**Finding the strain along [010] under uniaxial stress that gives SiO2 (Pna2_1) a chosen minimum direct gap**

For SiO2 (Pna2_1) I look for the strain along [010] under uniaxial stress at which the minimum direct gap comes to 7.436 eV, within 0.005 eV, using HSE06@PBE calculations in GPAW 26.7.0. I should add that the structures themselves were relaxed earlier with PBEsol, not with the method used for these values. Keep in mind that the only settings I am able to compute are 0, +1.2, +2.4 and +3.6 %.

The first run, at 0 %, gives 7.527 eV. My first run used a setting at one end of the range, and the value came out too high. That leaves settings on one side only, so I try +1.2 % next, which gives 7.502 eV. A straight line through the last two runs reaches the target at about +4.4 %. The nearest setting available is +3.6 %, which gives 7.436 eV. That is within the tolerance, so I stop here.